Among 12 crystals that contain hafnium, the search looks for one whose density comes to 12.90 g/cm³, give or take 0.20 g/cm³, calculating candidates one by one with PBEsol in the unnamed plane-wave code. What is known beforehand is the mean atomic mass of each crystal, listed in the table below.

\begin{tabular}{lrr}
\hline
candidate & structure & mean atomic mass (u) \\
\hline
Sr4Zr2HfTiO12 & P4/m & 47.6 \\
HfTi2CN2 & Imm2 & 52.4 \\
Ba2HfO4 & I4/mmm & 73.9 \\
BaSrHfTiO6 & P4/nmm & 54.7 \\
Zr5HfN6 & P2/m & 59.9 \\
Hf2TiSiO8 & P2 & 46.7 \\
HfTaNbVC4 & R3m & 68.9 \\
HfMo & CsCl type & 137.2 \\
HfNb2Si6 & C222 & 59.2 \\
Zr5HfN8 & I-4 & 53.3 \\
Hf2SnO6 & Immm & 63.5 \\
Hf2VWO8 & Cmmm & 60.0 \\
\hline
\end{tabular}

Past results for crystals that contain hafnium suggest that a higher mean atomic mass mostly comes with a higher density. The search leans on that tendency when picking candidates.

1. The calculation begins with Zr5HfN8 and returns 5.71 g/cm³.
2. Since the value is below the target, the search moves to a crystal with a higher mean atomic mass, namely HfMo (137.2 u), which gives 12.90 g/cm³.

This is within the tolerance of the target value, so this crystal is the answer.